## Screening crystals that contain beryllium by minimum direct gap

Calculations with PBEsol in GPAW, made for one candidate at a time, are to find which of 9 crystals that contain beryllium has a minimum direct gap of 4.00 eV, within 0.10 eV. Relaxation of the crystal structures had been done with PBE before the present calculations. The candidates and their known mean atomic masses are as follows.

```
candidate,structure,mean atomic mass (u)
Be2GaN2Cl,P-6m2,25.20
LuBe2N2Cl,P-6m2,42.74
BeAl2O4,Pnma,18.14
TiBe2GeO6,R3,23.45
LaBe2N2Cl,P-6m2,36.73
MgBeSe2,P6_3mc,47.81
BeCdO2,P3m1,38.36
Be2CdHgTe4,P3m1,105.18
SrBe3O4,P-62c,22.33
```

Previous results for crystals that contain beryllium show mean atomic mass and minimum direct gap mostly moving in opposite directions, those with a higher mean atomic mass having a smaller minimum direct gap. This guides the selection. The first candidate is TiBe2GeO6, whose minimum direct gap comes out as 3.14 eV. To raise the value, a crystal with a lower mean atomic mass is needed. BeAl2O4, with 18.14 u, gives 6.01 eV. The last two results, joined by a straight line, point to a mean atomic mass of about 21.86 u. The next candidate is SrBe3O4, whose mean atomic mass of 22.33 u comes closest, and it gives 4.00 eV. This crystal is therefore the one sought, and the search ends.